Target band gap of ZnS (R3m): determination of the required strain along [11-20] under uniaxial stress

The strain along [11-20] under uniaxial stress at which the band gap of ZnS (R3m) reaches 3.450 eV within 0.007 eV is sought. It is determined by G0W0@r2SCAN calculations with VASP 6.6.1. Structures relaxed beforehand with r2SCAN were used. Results can be obtained at 0, +1.2, +2.4 and +3.6 % and at no intermediate or additional settings.

The calculation at 0 % yields 3.580 eV. The opening run at the outermost setting gave too high a value. The search was accordingly continued on the only side left, with +1.2 %, for which 3.542 eV was obtained. A straight line through the last two runs reaches the target at about +4.1 %. The nearest available setting is +3.6 %, which gives 3.449 eV. This is within the tolerance, and the search ends.